At what biaxial strain in the (0001) plane does the strain normal to the plane of Zr2CN (R-3m) reach -0.3 %, to within 0.1 %? This is answered with a series of PBEsol calculations in VASP. Runs are possible at -1, -0.5, +0.5 and +1 % and at no other setting.

The first run, at +1 %, gives -0.6 %. At this point the result is too low. It is known that a crystal that is stretched in a plane usually gets thinner across it, so the search moves to +0.5 %, obtaining -0.3 %. The result is close enough to -0.3 %, and the search stops here after two runs.